Task: find the biaxial strain in the (001) plane at which the strain normal to the plane of SrCoO3 (cubic perovskite) reaches 0.480 %, within 0.100 %. We answer this with PBEsol calculations in GPAW. Only the settings -1, -0.5, +0.5 and +1 % can be used for the runs.

At -1 %, the first run gives 1.112 %. So far the result is too high. We use a known fact here: a crystal that is stretched in a plane usually gets thinner across it. This points to -0.5 %, which gives 0.540 %. This is close enough to 0.480 %. We stop after two runs.